Determining the share of Ga replaced by In that yields a target mean nearest-neighbour distance in AlGa5N6 (P31m)

This section seeks the share of Ga replaced by In for which AlGa5N6 (P31m) attains a mean nearest-neighbour distance of 1.932 Å, allowing a deviation of 0.003 Å. The mean nearest-neighbour distance is calculated with PET-OMAD-S using UPET 0.3.1. Runs were possible at 0, 20, 60, 80 and 100 % only, and the discussion below is confined to these settings.

As a starting point, the calculation at 20 % gives 1.939 Å. The value lies above the target. To establish the direction of the dependence, the calculation is repeated at 80 %, where the result is 1.997 Å.

As the last step proved to be in the wrong direction, the search turns to 0 %, on the other side, where the value is 1.923 Å. The search ends without a setting that meets the tolerance. The settings 0 % and 20 % are adjacent, and their results enclose the target of 1.932 Å, but both lie outside the permitted deviation. The closest result is that of 20 %, namely 1.939 Å. Interpolating linearly between the two gives an estimate of about 11 %.